For TiTa2MoS8 (Pmm2), the biaxial strain in the (010) plane is adjusted until the density comes to 5.537 g/cm³, within 0.006 g/cm³. The density is calculated with optB88-vdW in CP2K. Runs are available only at -0.5, 0, +0.5 and +1 %.

The first run, at 0 %, gives 5.487 g/cm³. The last result was too low. The next setting was chosen on the side indicated by a known effect. That effect is that stretching a crystal usually lowers its density. With -0.5 %, the value is 5.534 g/cm³. The target of 5.537 g/cm³ is reached within the tolerance. The search ends here after two runs.